At what pressure does BaMgBiCl (P4/nmm) attain a mean nearest-neighbour distance of 2.694 Å, to within 0.002 Å? Calculations with PBEsol in VASP are used to answer this. Within this study, a crystal can be evaluated at 0, 0.5, 1 and 1.5 GPa only.

Starting at 0.5 GPa, one obtains 2.719 Å. The result up to this point is too high. Given that pressure usually brings the atoms closer together, the setting 1 GPa is examined next. It gives 2.706 Å. A linear estimate from the last two runs places the target near 1.46 GPa. The closest setting available is 1.5 GPa, which yields 2.694 Å. The result lies within the tolerance, so the search is concluded.